The task is to find a crystal with a mean nearest-neighbour distance of 2.179 Å, within 0.009 Å, among 12 crystals that contain oxygen. Calculations run one by one with TM in VASP 6.6.1.

Candidates and their known mean atomic mass:

| candidate | structure | mean atomic mass (u) |
|---|---|---|
| Ba2ZrTiO6 | Fm-3m | 51.0 |
| La4Sn3PbO4 | I4mm | 98.6 |
| KTaO3 | cubic perovskite | 53.6 |
| SrMnSO6 | P312 | 30.1 |
| Cd2BiSbO6 | R3 | 65.2 |
| TiO2 | rutile | 26.6 |
| CaGeO3 | R-3 | 32.1 |
| ZrO2 | P4_2/nmc | 41.1 |
| LaNbO4 | I4_1/a | 49.3 |
| CdBiO3 | R3 | 73.9 |
| ZrTiPb2O6 | P4/mmm | 64.9 |
| LaCuO3 | cubic perovskite | 50.1 |

Known trend for crystals that contain oxygen: mean atomic mass and mean nearest-neighbour distance mostly rise together. The choice of candidates follows this.

First: La4Sn3PbO4. Result: 2.621 Å. The value is too high, so the search moves to a lower mean atomic mass. KTaO3 has 53.6 u, and its result is 2.167 Å. The result is below the target. Cd2BiSbO6 has a higher mean atomic mass (65.2 u) and is tried next. It gives 2.093 Å. Cd2BiSbO6 went the wrong way. So the mean atomic mass alone does not decide the result. The search continues. Since the value is too low, we move to CdBiO3, which has a higher mean atomic mass (73.9 u). The result is 2.188 Å. The target was 2.179 Å. This crystal meets it. No further candidates are needed.